Which crystal has a mean nearest-neighbour distance of 2.18 Å, within 0.03 Å? There are 12 crystals of space group P3m1 to choose from. We calculate the mean nearest-neighbour distance for one at a time, with AM05 in SIESTA 5.4.2. The table lists the known mean atomic mass of each candidate.

```
candidate    mean atomic mass (u)
VSiC2                       25.76
ScAlN2                      24.99
ZrSi3O8                     25.29
Rb2KTa3O9                   59.79
Zn2TeSe                     84.33
RbTlSnF6                    58.06
Cd6Se5S                     91.78
Zn5Hg3S8                    74.07
Ga2SbAs                     84.03
MgHg2Te3                   134.71
Ti3Ta3Si2C4                 65.89
NbMoCN                      53.72
```

Among crystals of space group P3m1, a higher mean atomic mass mostly goes with a larger mean nearest-neighbour distance. This is known from earlier results, and it guides our choice.

The first candidate is Cd6Se5S. Its mean nearest-neighbour distance comes out as 2.60 Å.

Too high. We move to a lower mean atomic mass and choose NbMoCN (53.72 u). This gives 2.19 Å.

This crystal meets the target of 2.18 Å. We stop after two runs.